## Volume per atom of ZrCo6Ge6 (P6/mmm) as a function of biaxial strain in the (11-20) plane

For ZrCo6Ge6 (P6/mmm), the biaxial strain in the (11-20) plane that gives a volume per atom of 13.25 Å³ within 0.03 Å³ is determined with WC, using SIESTA. Runs are restricted to -1.6, -0.8, 0, +0.8 and +1.6 %.

The initial calculation is performed at 0 % and yields 12.96 Å³. The value obtained so far is too low. Since stretching a crystal usually gives it more volume, +1.6 % was run next, and 13.25 Å³ was obtained. The tolerance is met, and the search is concluded after two runs.